The target is a mean nearest-neighbour distance of 2.179 Å for Hf3Ti2N5 (R-3m), within 0.001 Å, and the setting to find is the strain along [0001] under uniaxial stress. The runs used PET-OMAD-S in UPET. Runs are possible only at -2, -1, 0, +1 and +2 %.

The first setting is 0 %. The result is 2.183 Å. The value so far is too high. Since stretching a crystal usually moves its atoms apart, the next run was −1 %, which gave 2.181 Å. Drawing a straight line through the last two results puts the target near −2.0 %. I ran the nearest setting, −2 %, and got 2.179 Å. This meets the target of 2.179 Å within the tolerance, and the search stops after three runs.